**Picking one of the crystals that contain vanadium by its formation energy**

Which of 16 crystals that contain vanadium has a formation energy of -1.5932 eV/atom, within 0.1000 eV/atom? The formation energy is calculated with PBEsol in the unnamed plane-wave code, one candidate at a time. For each candidate, the mean nearest-neighbour distance is already available from earlier work. The table lists them.

```
candidate	structure	mean nearest-neighbour distance (Å)
V2Mo2Si7Ge	Cm	2.564
V2C	Fd-3m	1.995
V3Mo5	Im-3m	2.652
Hf3VN4	Cmmm	2.200
HfVF6	Fm-3m	2.006
VWO4	P2_1/m	1.918
Ta5VC6	P-3m1	2.188
Ta2VCN2	P3m1	2.156
LuVMo2	P2/m	2.649
VCo6Ge6	P6/mmm	2.403
TiVSiC	R3m	2.179
MgV2O6	C2/m	1.734
V4Fe4BiSb3	P-43m	2.481
NaV2O5	Pmmn	1.814
V6Ge7Pb2C	P3m1	2.415
V3As	Pm-3n	2.405
```

To choose among the candidates, we use what earlier results show for crystals that contain vanadium: a larger mean nearest-neighbour distance mostly comes with a higher formation energy.

The search begins with V3Mo5, whose formation energy is -0.1173 eV/atom. That is above the target, so the next candidate has a smaller mean nearest-neighbour distance: Hf3VN4, at 2.200 Å. It gives -1.6626 eV/atom. So this crystal meets the target -1.5932 eV/atom, and no further candidates need to be checked.